**Biaxial strain in the (001) plane as a control on the strain normal to the plane of TaMoSi3Ge (Amm2)**

At which biaxial strain in the (001) plane does the strain normal to the plane of TaMoSi3Ge (Amm2) come to 0.7 %, within 0.1 %? We answer this with PBEsol calculations in VASP 6.6.1. Runs are available at -1.5, -0.75, +0.75 and +1.5 % and at no other setting.

Our first run uses -0.75 % and returns 0.3 %.

The value so far is too low. Since a crystal that is stretched in a plane usually gets thinner across it, the search moves to -1.5 %, which gives 0.7 %.

This falls inside the tolerance, and no further run is needed.